Finding the biaxial strain in the (001) plane at which GaInAs2 (P-4m2) reaches a target strain normal to the plane

Question: at which biaxial strain in the (001) plane does the strain normal to the plane of GaInAs2 (P-4m2) reach -1.42 %, within 0.10 %? Calculations with r2SCAN in VASP answer it. Runs are possible only at -1.5, -0.75, +0.75 and +1.5 %.

We start at +0.75 % and get -0.71 %. Because a crystal that is stretched in a plane usually gets thinner across it, a value that is too high calls for a step toward +1.5 %. That run yields -1.43 %. With this result inside the tolerance, the search ends. It takes two runs in all.